### Adjusting share of Cl replaced by F to reach a target Young's modulus in NaCl (rock salt)

Using PBEsol in Quantum ESPRESSO 7.5, runs on NaCl (rock salt) are made at several values of share of Cl replaced by F until the Young's modulus comes to 49 GPa, within 2 GPa. No settings other than 0, 25, 50, 75 and 100 % could be computed in this series.

The first run, at 75 %, gave 58 GPa. The value exceeds the target, and one run alone does not indicate the direction. A second run at 100 % gave 78 GPa. That step increased the distance to the target. The search was therefore continued on the other side, at 50 %, giving 48 GPa. The result agrees with the target of 49 GPa within the tolerance, so no further runs are needed. The search took three runs. For a result of exactly 49 GPa, interpolation between the runs indicates about 52.5 %.